# A crystal with a chosen Debye temperature among crystals that contain hafnium

Using PET-OMAD-S in UPET, we calculate the Debye temperature of 12 crystals that contain hafnium one after another until one reaches 472 K within 10 K. We list the known mean atomic mass of all candidates below.

```json
[
  {"candidate": "Hf2Ti2CN3", "structure": "R3m", "mean atomic mass (u)": 63.34},
  {"candidate": "HfTiC", "structure": "R3m", "mean atomic mass (u)": 79.46},
  {"candidate": "HfTi3C2N2", "structure": "Pmm2", "mean atomic mass (u)": 46.77},
  {"candidate": "HfCu", "structure": "CsCl type", "mean atomic mass (u)": 121.02},
  {"candidate": "HfAlPd2", "structure": "P6_3/mmc", "mean atomic mass (u)": 104.58},
  {"candidate": "HfTaNb4N6", "structure": "Amm2", "mean atomic mass (u)": 67.93},
  {"candidate": "HfWO4", "structure": "Pc", "mean atomic mass (u)": 71.05},
  {"candidate": "HfNi2Si2", "structure": "I4/mmm", "mean atomic mass (u)": 70.41},
  {"candidate": "Hf5SiN8", "structure": "F-43m", "mean atomic mass (u)": 73.76},
  {"candidate": "Zr2Hf2CN3", "structure": "C2/m", "mean atomic mass (u)": 74.18},
  {"candidate": "Zr3HfC4", "structure": "Pm-3m", "mean atomic mass (u)": 62.53},
  {"candidate": "HfNi2Sn", "structure": "Heusler", "mean atomic mass (u)": 103.65}
]
```

For crystals that contain hafnium, earlier results link a higher mean atomic mass to a lower Debye temperature in most cases, which directs the search.

The first candidate, HfTi3C2N2, gives 729 K. To bring the value down, we select HfTiC, whose mean atomic mass of 79.46 u is higher, and obtain 352 K. A linear estimate from the last two points suggests a mean atomic mass near 69.05 u. The closest remaining candidate is HfTaNb4N6, at 67.93 u, giving 588 K. The last two results place the target at a mean atomic mass of about 73.60 u on a straight line. Nearest among the remaining crystals is Hf5SiN8 (73.76 u), which gave 470 K. This crystal is the one sought, and the search ends.